### A target Debye temperature among crystals that contain magnesium

Which of 9 crystals that contain magnesium has a Debye temperature of 295.07 K, within 10.00 K? To answer this, candidates are calculated one after another with PET-OMat-S in UPET 0.3.1. The volume per atom of each candidate is known from earlier calculations and is listed in the table below.

```json
[
  {"candidate": "MgCoO2", "structure": "R3m", "volume per atom (Å³)": 12.3},
  {"candidate": "MgZnCd3Te4Se", "structure": "C222", "volume per atom (Å³)": 33.2},
  {"candidate": "Mg8SiGe3", "structure": "Pm-3m", "volume per atom (Å³)": 21.8},
  {"candidate": "MgCd2Se2S", "structure": "P-3m1", "volume per atom (Å³)": 21.8},
  {"candidate": "Mg3PbSe4", "structure": "Pm-3m", "volume per atom (Å³)": 23.8},
  {"candidate": "MgTe", "structure": "wurtzite", "volume per atom (Å³)": 34.5},
  {"candidate": "MgSnN2", "structure": "R-3m", "volume per atom (Å³)": 11.6},
  {"candidate": "CsMgF3", "structure": "cubic perovskite", "volume per atom (Å³)": 15.4},
  {"candidate": "MgCd3HgS5", "structure": "R3m", "volume per atom (Å³)": 25.7}
]
```

The choice was guided by earlier results for crystals that contain magnesium, among which those with a larger volume per atom mostly have a lower Debye temperature. For the first candidate, MgTe, the result is 184.84 K. The value lies below the target. The next candidate, MgCd3HgS5, has a smaller volume per atom of 25.7 Å³ and gives 219.95 K. Since the value is too low, the next candidate is Mg8SiGe3, with a smaller volume per atom of 21.8 Å³. Its result is 447.31 K. A straight line through the last two results puts the target at a volume per atom of about 24.4 Å³. Of the remaining candidates, Mg3PbSe4 comes nearest (23.8 Å³), and it gives 295.86 K. This is within the tolerance, and the search ended after four runs with this crystal.